Which of 16 crystals that contain aluminium has a band gap of 4.3 eV, within 0.2 eV? The band gap is calculated with r2SCAN in VASP, one candidate at a time.

For each candidate, the formation energy is known from earlier calculations:

```
candidate      structure  formation energy (eV/atom)
AlIn5WO12             P1                       -2.12
Al2B6AsP7           P3m1                       -0.26
Sc3Al3Ga2As8        Cmm2                       -0.71
Al3GaC3               Pm                       -0.10
Al5SbP2N2            R3m                       -0.53
TiTaAl5W          P4/mmm                       -0.25
AlBiO3          P6_3/mmc                       -2.11
Al5CoRu4          P4/mmm                       -0.69
TaAlO4              C2/m                       -3.24
Al2GaIn3N6          P3m1                       -0.62
TaAlRu              Amm2                       -0.39
ScAl5N6            P-4m2                       -1.65
TiTaAl2             Pmmm                       -0.38
Sc2AlInN4           Cmmm                       -1.35
Al2GaIn5Sb2P6         Pm                       -0.33
KAlMo2O8           P-3m1                       -2.49
```

Among crystals that contain aluminium, a higher formation energy has mostly gone with a smaller band gap in earlier results. The search uses this to pick the next candidate.

ScAl5N6 comes first and gives a band gap of 3.1 eV. With the value too low, the next candidate is KAlMo2O8, with a lower formation energy (-2.49 eV/atom). It yields 4.3 eV. This crystal satisfies the target, and no further candidates are needed.